The aim is to find, among 10 crystals that contain tellurium, a crystal with a volume per atom of 12.23 Å³, allowing 0.50 Å³. Calculations with PBEsol+U in VASP are done for one candidate after another.

The table below lists the mean atomic mass of each candidate, which is already known.

```
candidate          mean atomic mass (u)
Mg2ZnHgTeS3 (Cm)                     67
AlGaCu2Te4 (I-4)                     92
In6TeO12 (R-3)                       53
Sn2TeS (P4/mmm)                      99
TeSeO2 (P4/mmm)                      60
Mg2ZnCdTe4 (P3m1)                    92
Mg2ZnHgTe3S (Cm)                     91
MnCdTe2 (P-4m2)                     106
MnTe (R-3m)                          91
Ge2TeS (P4/mmm)                      76
```

Within crystals that contain tellurium, earlier results link a higher mean atomic mass to a larger volume per atom in most cases, which offers a guide for the search.

1. For Mg2ZnHgTe3S, the first candidate, the calculated volume per atom is 29.28 Å³.
2. This is too high, so a crystal with a lower mean atomic mass is chosen next: TeSeO2, with a mean atomic mass of 60 u. It gives 20.77 Å³.
3. As the value is too high, the next candidate should have a lower mean atomic mass. For In6TeO12, with 53 u, the calculation gives 12.36 Å³.

Since this result falls within the tolerance, this is the crystal that was sought, found after three runs.